Here we search for one setting. What biaxial strain in the (001) plane brings the density of states near the Fermi level of RbAlCuN2 (P-4m2) to 0.553 states/eV per atom? We accept any result within 0.004 states/eV per atom. The runs use the unnamed code with PBEsol. Keep in mind that we cannot pick any setting we like. Runs exist for 0, +0.5, +1 and +1.5 % and nothing else.

Run one, at +1.5 %, gives 0.605 states/eV per atom.

The first run sat at the edge of the available settings. Its result was too high, so every remaining candidate lies on one side. We try +1 % and get 0.553 states/eV per atom.

This is close enough to the target of 0.553 states/eV per atom. We stop here.